Dependence of the strain normal to the plane of GeC (R-3m) on the biaxial strain in the (0001) plane and search for a target value

For GeC (R-3m), the biaxial strain in the (0001) plane is sought at which a strain normal to the plane of 0.6 % is obtained, with a tolerance of 0.1 %. All runs were carried out with MACE-MPA-0 in MACE 0.3.16. Only the settings -2.4, -1.2, +1.2 and +2.4 % could be sampled in the runs.

The search is started at +2.4 %, which yields −1.0 %.

Because a crystal that is stretched in a plane usually gets thinner across it, and the current value is too low, the search was moved to +1.2 %. There, −0.5 % was obtained.

A linear estimate from the last two runs places the target at about −1.4 %. The calculation is therefore performed at −1.2 %, the closest available setting, and yields 0.6 %.

This result meets the target within the tolerance. The search was accordingly concluded, three runs having been made in all.